This memo reports a search among 12 crystals that contain iridium for one with a volume per atom of 21.4 Å³, to within 0.7 Å³. Candidates are calculated one after another with PBE+U using VASP 6.6.1.

Each candidate's mean atomic mass is available beforehand, as listed here.

```
candidate     structure  mean atomic mass (u)
EuIr2C2            Fddd                   112
Gd4InIr           F-43m                   156
V2Ir2O7           Fd-3m                    54
Ba2MnIrO6        I4/mmm                    62
Eu2Pd3IrSi4        C222                    93
Cr4Ir2O9F2         C2/m                    46
Ba6Mn5IrO18        P3m1                    53
Mn2Ir2O7          Fd-3m                    55
La5Gd3Ir2Pb2      F-43m                   164
Gd4RhIr6Ge6       Im-3m                   137
Gd2IrGe3       P6_3/mmc                   121
Ca2CrIrO6           P-1                    42
```

For crystals that contain iridium, earlier results link a higher mean atomic mass to a larger volume per atom in most cases. The choice of candidates follows that trend.

Run 1: Mn2Ir2O7, with 11.5 Å³. That is too low, so a crystal with a higher mean atomic mass is next: Gd2IrGe3, with a mean atomic mass of 121 u. It gives 21.1 Å³. At 21.1 Å³, Gd2IrGe3 satisfies the target in two runs.